Looking through crystals that contain magnesium for a given density of states near the Fermi level

We're looking among 10 crystals that contain magnesium for one with a density of states near the Fermi level of 0.403 states/eV per atom, give or take 0.030 states/eV per atom. Each candidate is calculated with TPSS in VASP 6.6.1, one after the other. One thing to keep in mind: the structures were relaxed beforehand with a different method, PBE.

We start with the mean atomic mass, which is known for all of them.

| candidate | structure | mean atomic mass (u) |
|---|---|---|
| MgSiGe | R3m | 41.67 |
| Mg2In3Ag3 | P-6m2 | 89.58 |
| MgZn2Cd2Te5 | C2/m | 101.79 |
| MgSnTeS | P4/mmm | 75.67 |
| Mg2Mn6CN | P4/mmm | 40.43 |
| MgCuO2 | P-6m2 | 29.96 |
| MgCd2Ag4Sn | R-3m | 99.91 |
| MgCuO2 | R-3m | 29.96 |
| Mg2Ni | antifluorite | 35.77 |
| MgSn3S4 | R-3m | 63.58 |

Among crystals that contain magnesium, a higher mean atomic mass has mostly gone with a lower density of states near the Fermi level in earlier results, so we can use the mean atomic mass as a guide. So we try MgCuO2 (P-6m2) first, and the density of states near the Fermi level is 0.460 states/eV per atom. Since that's too high, we look for a higher mean atomic mass. For Mg2Ni the mean atomic mass is 35.77 u, and the result is 0.397 states/eV per atom. This result falls within the tolerance, which makes this crystal the one being looked for.